### Finding the share of Cr replaced by W that gives Cr (bcc) the mean nearest-neighbour distance we want

The question here is at which share of Cr replaced by W the mean nearest-neighbour distance of Cr (bcc) reaches 2.6750 Å, within 0.0100 Å. We'll answer it with PET-OMAD-S calculations in UPET. Keep in mind that the choices are 0, 25, 50, 75 and 100 %. We can't do a run at any other setting.

First try: 0 %, which gives 2.4341 Å. Here the first run already used the outermost setting and landed too low. With only one side left to try, we take 50 %, and the result is 2.5949 Å. A straight line through the last two runs hits the target at about 75 %. The nearest setting we can use is 75 %, which gives 2.6732 Å. This result meets the target within the tolerance, and with three runs made, we're finished.

Here are all the runs from above, in the order we did them.

| share replaced (%) | mean nearest-neighbour distance (Å) |
|---|---|
| 0 | 2.4341 |
| 50 | 2.5949 |
| 75 | 2.6732 |